We want the biaxial strain in the (100) plane at which BiO2 (C2/c) has a volume per atom of 14.40 Å³, to within 0.05 Å³. The runs below use PBEsol in VASP 6.6.1. For this question, the choice is limited to -3, -1.5, 0, +1.5 and +3 %, since those are the only settings at which runs are possible.

The first run, at 0 %, gives 14.12 Å³. The current value is too low, and stretching a crystal usually gives it more volume. This points to +3 % as the next setting. The run gives 14.69 Å³. A linear estimate from the last two runs puts the target near +1.5 %. We run at +1.5 %, the closest available setting, and get 14.39 Å³. That meets the target within the tolerance, which ends the search after three runs.